Among 11 crystals of space group I-4m2, we look for an elastic constant C11 of 339.3 GPa within 9.0 GPa, calculating one candidate after another with rigid-ion Morse in LAMMPS. Below is the mean nearest-neighbour distance of each candidate, as obtained in earlier calculations.

```
candidate,mean nearest-neighbour distance (Å)
ZrSi2SnO8,1.68
TiSiO4,1.84
Zr2TiSiO8,1.75
ZrSiGeSnO8,1.73
MgZn4O5,1.97
ZrTiO4,1.97
SiGeO4,1.81
SiGeSn2O8,1.72
CaZn2O3,2.03
Mg2Zn3O5,1.97
TiSi2SnO8,1.67
```

The choice is guided by earlier results for crystals of space group I-4m2: where the mean nearest-neighbour distance is larger, the elastic constant C11 is mostly lower.

1. Starting with TiSi2SnO8, we obtain 356.1 GPa.
2. Too high. The next choice is ZrSi2SnO8, whose mean nearest-neighbour distance of 1.68 Å is larger, and its result is 461.4 GPa.
3. Contrary to the rule of thumb, the result for ZrSi2SnO8 is further from the target. So the mean nearest-neighbour distance does not fully determine the outcome. The search goes on. To bring the value down, the next candidate has a larger mean nearest-neighbour distance. This is TiSiO4 at 1.84 Å, giving 341.0 GPa.

With this, the crystal that was looked for is found.